Here we search 9 crystals that contain indium for a Debye temperature of 657.0 K, to within 10.0 K. Each candidate is calculated in turn with PET-OMAD-S, using UPET 0.3.1. The table below shows each candidate's mean nearest-neighbour distance, as found in earlier calculations.

```
candidate    structure  mean nearest-neighbour distance (Å)
YScIn4N6            Cm                               2.1331
AlGaIn4As5P         Cm                               2.5237
Al2InSb3          P3m1                               2.6875
Ga3In3As2N4       P3m1                               2.1690
Y9Sc2InN12        C2/m                               2.3559
In8SbAs4P3         R3m                               2.5959
InBN2            P-4m2                               1.7773
GaInO3        P6_3/mmc                               1.9930
YScInN3           P3m1                               2.3080
```

For crystals that contain indium, earlier data suggest the mean nearest-neighbour distance and the Debye temperature mostly move in opposite directions: a larger mean nearest-neighbour distance usually means a lower Debye temperature. This steers the search. First up is Al2InSb3, which gives 241.7 K. The result is below the target. Moving to a smaller mean nearest-neighbour distance, we try GaInO3 (1.9930 Å), which gives 496.2 K. Too low, so the next pick has a smaller mean nearest-neighbour distance. That is InBN2, at 1.7773 Å, and it comes out at 662.0 K. This crystal fits the target, and the search ends here.